# Required share of Ga replaced by Al for a target maximum zone-centre vibration frequency in GaSb (zinc blende)

For GaSb (zinc blende), which share of Ga replaced by Al gives a maximum zone-centre vibration frequency of 327 cm⁻¹ within 2 cm⁻¹? Calculations with PET-OMAD-S in UPET answer this. Runs are possible at 0, 25, 50, 75 and 100 % only.

Run 1 at 100 % gives 340 cm⁻¹. Too high on the first run, which used an end setting. The remaining settings all lie on one side. Next: 50 %. Result: 322 cm⁻¹. The last two points, joined by a straight line, hit the target near 64 %. Next run: 75 %. Result: 328 cm⁻¹. That meets the target of 327 cm⁻¹ within the tolerance. No further runs are needed.